## Finding the biaxial strain in the (001) plane that gives MnCoNiPt (Pmmm) a chosen Fermi velocity

For MnCoNiPt (Pmmm), the Fermi velocity depends on the biaxial strain in the (001) plane. The search seeks a Fermi velocity of 2.631 ×10⁵ m/s, within 0.010 ×10⁵ m/s. The calculations use FLEUR MaX-R8.1 with LDA. The crystal structures had been relaxed with PBEsol before these calculations. The possible settings are -1.5, 0, +1.5 and +3 %. Values between them were not calculated.

At 0 %, the first result is 2.564 ×10⁵ m/s.

The value is too low. With only one run, the direction is unclear. A run at −1.5 % gives 2.632 ×10⁵ m/s.

The result lies within the tolerance. No further runs were needed.

An interpolation between the runs places exactly 2.631 ×10⁵ m/s at about −1.48 %.